## A target band gap among crystals that contain gallium

One at a time, 9 crystals that contain gallium are calculated with PBEsol in VASP 6.6.1 until one has a band gap of 1.232 eV, within 0.050 eV.

Known in advance for every candidate is its mean atomic mass, given here.

| candidate | mean atomic mass (u) |
|---|---|
| Ga3AsPN (P2_1) | 55 |
| AlGa3Sb2As2 (Pm) | 79 |
| CrGaO3 (R32) | 34 |
| ScAlGa2P4 (I2_12_12_1) | 42 |
| GaC2N (P222_1) | 27 |
| Al2GaSbP2 (Cm) | 51 |
| AlGaCo2Cu2Ru2 (P4mm) | 68 |
| Ga2TeSe (R-3m) | 87 |
| GaIn3SbAs2P (Pm) | 90 |

Among crystals that contain gallium, a higher mean atomic mass has mostly gone with a smaller band gap in earlier results. The search uses this as a guide, within crystals that contain gallium.

Starting with AlGa3Sb2As2, the result is 0.240 eV. That is too low, so next comes a crystal with a lower mean atomic mass: ScAlGa2P4, at 42 u. It gives 1.262 eV. Having found the crystal that meets the target, the search stops after two runs.